# Finding a crystal with a given Debye temperature among crystals that contain niobium

The task is to find which of 12 crystals that contain niobium has a Debye temperature of 533 K, within 10 K. For this, the Debye temperature of one candidate after another is calculated with r2SCAN, using the unnamed plane-wave code.

From earlier calculations, the volume per atom is already available for every candidate. These values are shown below.

```
candidate         structure  volume per atom (Å³)
Nb3Se4               P6_3/m                 22.05
Ta3NbC4              I4/mmm                 11.14
YNbO4                  P2_1                 11.99
Ti2NbPt             Heusler                 15.87
NbVO4                Pmn2_1                 12.15
NbW2C3                P-6m2                 10.77
HfNbN                  P3m1                 14.47
NbMo                   Cmmm                 16.66
BaNbO3     cubic perovskite                 13.78
TiNbRhMo              F-43m                 15.66
HfNbB2                 R-3m                 13.06
Nb4Ru2CN              P-3m1                 13.74
```

For crystals that contain niobium, the volume per atom and the Debye temperature have mostly moved in opposite directions in earlier results: a larger volume per atom went with a lower Debye temperature. The next candidate is chosen on this basis.

The calculation is first made for TiNbRhMo, giving 430 K. A smaller volume per atom should bring the value up, so NbVO4 is chosen, with 12.15 Å³. Its result is 482 K. This result is too low, so a crystal with a smaller volume per atom is chosen next: NbW2C3, whose volume per atom is 10.77 Å³. It gives 622 K. If a straight line is drawn through the last two results, the target is expected at a volume per atom of about 11.65 Å³. The closest candidate left is YNbO4 (11.99 Å³), for which 537 K is obtained. This crystal is therefore the one that was looked for, and the search is complete.